Find, with PBE in CP2K 2026.2, the pressure that gives ZrPbSeO2 (P4/mmm) a density of 7.321 g/cm³ within 0.030 g/cm³. The calculations can be run at 0, 2.5, 5, 7.5 and 10 GPa and at no other setting.

The first run, at 0 GPa, gives 6.979 g/cm³. Pressure raises the density. With the value too low, the search moves to 2.5 GPa, which gives 7.157 g/cm³.

Drawing a straight line through the last two results gives roughly 4.8 GPa. The closest setting, 5 GPa, yields 7.321 g/cm³. This is within the tolerance of the target, so the search ends.

In order, the runs were as follows.

```
pressure (GPa)  density (g/cm³)
0                         6.979
2.5                       7.157
5                         7.321
```